Runs with rVV10 in the unnamed plane-wave code search for the pressure that brings the lattice parameter c of VSe2 (CdI2 type) to 6.053 Å, within 0.006 Å. The available settings are 0, 0.5, 1 and 1.5 GPa, and nothing in between can be run.

The first run, at 0 GPa, gives 6.179 Å.
Because pressure usually shortens the lattice parameters, a value that is too high calls for a move toward 1 GPa. There the result is 6.087 Å.
A straight line through the last two runs reaches the target near 1.37 GPa. The nearest available setting is 1.5 GPa, which gives 6.050 Å.
This lies within the tolerance. Done in three runs.

Every run mentioned so far is collected in the following table, first to last.

```json
[
  {"pressure (GPa)": 0, "c (Å)": 6.179},
  {"pressure (GPa)": 1, "c (Å)": 6.087},
  {"pressure (GPa)": 1.5, "c (Å)": 6.050}
]
```